The question is which of these 14 crystals with the rock-salt structure has a refractive index of 2.37, within 0.04. The refractive index is calculated with PBE in Quantum ESPRESSO, one candidate at a time. For each candidate, the minimum direct gap from earlier calculations is as follows.

<table>
<tr><th>candidate</th><th>minimum direct gap (eV)</th></tr>
<tr><td>RbH</td><td>2.9</td></tr>
<tr><td>RbI</td><td>3.8</td></tr>
<tr><td>LiF</td><td>8.9</td></tr>
<tr><td>CaS</td><td>3.2</td></tr>
<tr><td>CaTe</td><td>2.6</td></tr>
<tr><td>LiI</td><td>4.3</td></tr>
<tr><td>ZnO</td><td>2.0</td></tr>
<tr><td>NaBr</td><td>4.1</td></tr>
<tr><td>RbBr</td><td>4.2</td></tr>
<tr><td>MgSe</td><td>2.4</td></tr>
<tr><td>AgCl</td><td>2.9</td></tr>
<tr><td>KI</td><td>3.9</td></tr>
<tr><td>LiH</td><td>3.0</td></tr>
<tr><td>SrO</td><td>3.4</td></tr>
</table>

In earlier results for crystals with the rock-salt structure, the minimum direct gap and the refractive index mostly move in opposite directions. A larger minimum direct gap therefore points to a lower refractive index, and that guides the choice.

The search begins with RbBr, which gives 1.57. Since the value falls short, a candidate with a smaller minimum direct gap comes next. That is ZnO (2.0 eV), which gives 2.34. That is within the tolerance, so this crystal is the one being looked for.